Using SevenNet-0 in SevenNet, candidates from 12 crystals of space group Cm that contain selenium are calculated one after another to find a minimum optical phonon frequency of 27 cm⁻¹, within 2 cm⁻¹. For every candidate, the known mean atomic mass is given in the following table.

```
candidate    mean atomic mass (u)
Cd2PbTe2Se                 127.70
AlGaIn2Se6                  80.02
Hg5Se2S3                   125.71
Zn3Be3Se2S4                 42.45
ZnGaAgSe3                   79.98
MgCd4Se2S3                  72.81
Mg5Se2S3                    37.56
MgZn2CdSe4                  72.92
Sn4Se3S5                    72.67
In2Se2S                     83.93
Cd7HgSe8                   101.20
Zr4Se3S5                    63.51
```

Guiding the choice is a trend seen in earlier results for crystals of space group Cm that contain selenium, where a higher mean atomic mass mostly goes with a lower minimum optical phonon frequency.

The search opens with MgCd4Se2S3, which gives 42 cm⁻¹. Since the result is above the target, the next candidate has a higher mean atomic mass. The choice is Cd7HgSe8 (101.20 u), which gives 27 cm⁻¹. Thus the crystal being looked for is found after two runs.